Calculations with WC in SIESTA are used to find the biaxial strain in the (111) plane at which the band gap of Mg3ZnTe4 (P-43m) comes to 1.864 eV, within 0.030 eV. The available runs cover 0, +1.5, +3 and +4.5 % and nothing in between.

The search opens at 0 %, where the result is 2.056 eV. The search began at one boundary of the settings, where the value proved too high. Moving to the only side left, it tries +3 % and finds 1.680 eV.

A linear estimate based on the last two runs lands at about +1.5 %, so the next run uses +1.5 %, the nearest available setting. It gives 1.869 eV. This result falls inside the tolerance, and the search stops here.

For reference, the runs appear below in the sequence in which they were made.

| strain (%) | band gap (eV) |
|---|---|
| 0 | 2.056 |
| 3 | 1.680 |
| 1.5 | 1.869 |